Target band gap: a search over crystals that contain oxygen

The aim is to find, among 12 crystals that contain oxygen, one with a band gap of 3.54 eV (tolerance 0.10 eV). Each candidate is calculated in turn with HSE06 in VASP 6.6.1. Relaxation of the structures was done earlier with PBEsol. Known values of the mean atomic mass for the candidates:

| candidate | structure | mean atomic mass (u) |
|---|---|---|
| Cu3AgO2 | R-3m | 55.08 |
| TaNbCr2O8 | Imm2 | 42.15 |
| Sc2GaInO6 | R-3 | 37.04 |
| Li8SiGeO8 | Amm2 | 15.79 |
| TiSiN2O | Cc | 23.99 |
| Ba2MnWO6 | Fm-3m | 60.94 |
| GePbN2O | Cm | 64.77 |
| Na3In2CoO6 | C2/m | 37.79 |
| HfGe2SnO8 | Cmmm | 47.54 |
| MgTi2GeO6 | R3 | 28.87 |
| GaInO3 | C2/m | 46.51 |
| LiO | C2/m | 11.47 |

For crystals that contain oxygen, earlier results mostly pair a higher mean atomic mass with a smaller band gap, and this guides the search. Starting with Cu3AgO2, the band gap comes out as 1.92 eV. Since the value is too low, we pick Sc2GaInO6 with its lower mean atomic mass (37.04 u) and obtain 5.08 eV. By a straight line through the last two results, the target lies at a mean atomic mass of about 45.83 u. The closest remaining crystal, GaInO3 (46.51 u), gives 3.47 eV. The result is within tolerance, so this is the crystal sought, and the search ends after three runs.